Search over pressure for RbCl (rock salt). Target minimum direct gap: 7.951 eV within 0.030 eV. Each run is a G0W0@LDA calculation in ABINIT. Relaxation of the structures preceded these runs and used r2SCAN. Calculations can be done for 0, 1.5, 3, 4.5 and 6 GPa and for no other settings.

Run 1, at 0 GPa: 7.748 eV.

Run one was at an extreme setting. The value was below the target. Only one direction is left to search. 3 GPa was tried next. Result: 8.088 eV.

Drawing a straight line through the two latest runs points to about 1.8 GPa. So the next run is at 1.5 GPa, which gives 7.943 eV.

This is close enough. The search is complete after three runs.